The volume per atom of La2Se2S (P-6m2) is to be brought to 34.44 Å³, with a tolerance of 0.02 Å³, by varying the biaxial strain in the (10-10) plane. All values are obtained from PBE+D4 calculations in CP2K. The settings at which a calculation may be performed are restricted to -1.5, -1, -0.5 and 0 %.

The first run, at −1 %, gives 34.10 Å³. The next setting is fixed by the observation that stretching a crystal usually gives it more volume. As the present value is too low, the run is made at −0.5 %. It gives 34.27 Å³. If the last two points are joined by a straight line, the target is met at roughly 0.00 %. At 0 %, the nearest setting that can be used, the result is 34.43 Å³. The target of 34.44 Å³ is thus met within the tolerance, and the search is complete after three runs.